Looking for the share of C replaced by B that gives ScTaC2 (Pmmn) a lattice parameter a of 3.220 Å (within 0.001 Å). Using r2SCAN in VASP. The available settings are 0, 6.25, 12.5 and 25 %. Nothing in between can be run.

At 0 % the value is 3.203 Å.

The value from the first run was too low. That run was already at an end of the available settings. So the search moves to the one side left. Next is 12.5 %, with 3.220 Å. Result at 12.5 % is 3.220 Å. That meets 3.220 Å. Stopping here.